### Mean nearest-neighbour distance of Sr3Mo2O9 (R-3c) as a function of pressure

This search uses LDA in VASP to find out at which pressure the mean nearest-neighbour distance of Sr3Mo2O9 (R-3c) comes to 2.0255 Å, within 0.0006 Å. The available settings are limited to 0, 1.5, 3 and 6 GPa.

The search opens with a run at 0 GPa. The result is 2.0287 Å. 3 GPa comes next, because the value is too high and pressure usually brings the atoms closer together. This run gives 2.0227 Å. The last two runs, joined by a straight line, suggest about 1.6 GPa. At 1.5 GPa, the nearest setting on offer, the result is 2.0256 Å. This result is within tolerance, and the search is done.

The table that follows gathers the runs described above, listed in the order they were made.

```
pressure (GPa)  mean nearest-neighbour distance (Å)
0                                            2.0287
3                                            2.0227
1.5                                          2.0256
```